# Identification of a crystal with a given mean nearest-neighbour distance among crystals that contain nitrogen

One of 10 crystals that contain nitrogen is to be identified whose mean nearest-neighbour distance comes to 1.490 Å, within 0.030 Å. The candidates are calculated in turn with r2SCAN+D4 in VASP 6.6.1.

The candidates are listed below with their mean atomic mass, which is known beforehand.

| candidate | mean atomic mass (u) |
|---|---|
| GaB7N8 (Imm2) | 16.1 |
| InN (WC type) | 64.4 |
| Ga4P3N (P-43m) | 48.2 |
| AlGa4Sb3N2 (R3m) | 69.9 |
| GaB3N4 (Imm2) | 19.8 |
| AlNO4 (I-4) | 17.5 |
| H4C4NO (C2/c) | 8.2 |
| In2PN (P-4m2) | 68.7 |
| GaN (wurtzite) | 41.9 |
| AlGa2N3 (P3m1) | 34.7 |

Earlier results for crystals that contain nitrogen show that those with a higher mean atomic mass mostly have a larger mean nearest-neighbour distance. This guides the choice of the next candidate.

For AlGa4Sb3N2, the first candidate, the calculation gives 2.259 Å. The value lies above the target. Choosing a lower mean atomic mass, the next candidate is AlGa2N3 at 34.7 u, giving 1.911 Å. The result exceeds the target. The next candidate is therefore H4C4NO, whose mean atomic mass is lower at 8.2 u. Its result is 1.119 Å. Joining the two most recent results by a straight line indicates a mean atomic mass of about 20.6 u. Among those left, GaB3N4 (19.8 u) lies nearest and gives 1.501 Å. Since this crystal matches the target of 1.490 Å, the search concludes with it.